Finding the number of layers that gives SnO (Pmn2_1) a chosen electron affinity

At which number of layers does the electron affinity of SnO (Pmn2_1) come to 3.35 eV, within 0.02 eV? Calculations with rVV10 in the unnamed plane-wave code give the answer. Calculations are available only at the following settings: 1, 2, 3 and 4 layers.

We start at 2 layers, which gives 3.23 eV. That is too low, and one run alone does not show which way to go, so a second run is made at 1 layer. It gives 3.06 eV. The last step went the wrong way, so the next run is at 3 layers, on the other side. It gives 3.34 eV. This is within the tolerance, so the search stops here.